I am searching 10 films with (001) faces that contain carbon for a surface energy of 0.7 J/m², within 0.1 J/m², calculating one candidate at a time with r2SCAN in the unnamed plane-wave code. From earlier calculations I already have the mean nearest-neighbour distance of each candidate:

| candidate | crystal structure | film | mean nearest-neighbour distance (Å) |
|---|---|---|---|
| Ta2NbC3(001) | Immm | 4.7 Å | 2.175 |
| Ta2C(001) | Fd-3m | 6.6 Å | 2.150 |
| HfTa2C3(001) | Immm | 9.6 Å | 2.201 |
| Hf3CN2(001) | Immm | 9.6 Å | 2.210 |
| Ta2VC3(001) | Immm | 9.2 Å | 2.101 |
| Ti6CN5(001) | Cmmm | 19.2 Å | 2.089 |
| Ag2CO3(001) | P2_1/m | 14.8 Å | 1.576 |
| PaC2(001) | I4/mmm | 12.2 Å | 1.677 |
| TiC(001) | rock salt | 8.6 Å | 2.120 |
| NbC(001) | rock salt | 6.7 Å | 2.168 |

Earlier results for films with (001) faces that contain carbon show that those with a larger mean nearest-neighbour distance mostly have a higher surface energy. I use this to choose the next candidate.

The first candidate is Ta2NbC3(001), and its surface energy comes out as 3.7 J/m². The result is above the target, so I picked Ag2CO3(001), with a smaller mean nearest-neighbour distance of 1.576 Å. Result: 0.5 J/m². The last two results point, along a straight line, to a mean nearest-neighbour distance near 1.613 Å. I ran PaC2(001), whose mean nearest-neighbour distance is 1.677 Å, and got 1.7 J/m². The search turns up nothing further. What I have so far, together with the rule behind the search, places the wanted mean nearest-neighbour distance between 1.576 Å and 1.677 Å. I have no untried candidate in that range. My closest result remains 0.5 J/m², for Ag2CO3(001).